## Search over pressure for a chosen density of Si7Ge8Sn (P-4m2)

Target: a density of 4.428 g/cm³ for Si7Ge8Sn (P-4m2), within 0.010 g/cm³. Setting varied: pressure. Each run is calculated with PBEsol in VASP. The set of permitted settings is limited to 0, 2, 4 and 6 GPa.

The initial run is made at 0 GPa and gives 4.221 g/cm³. The current value is too low. Since pressure raises the density, the next run uses 4 GPa, which gives 4.422 g/cm³. The result matches the target 4.428 g/cm³ within the tolerance, so no further runs are needed.